### Adjustment of biaxial strain in the (001) plane to set the volume per atom of CeO2 (fluorite)

Problem: find the biaxial strain in the (001) plane at which the volume per atom of CeO2 (fluorite) reaches 13.58 Å³ within 0.03 Å³. The volume per atom is calculated with r2SCAN in GPAW. Only the settings -1.5, -0.75, 0, +0.75 and +1.5 % can be computed.

Starting at 0 %, the result is 13.44 Å³.

The setting +0.75 % is chosen next, since the value so far is too low and stretching a crystal usually gives it more volume. The calculation at +0.75 % gives 13.58 Å³.

The tolerance is met, and no further runs are needed. The search took two runs.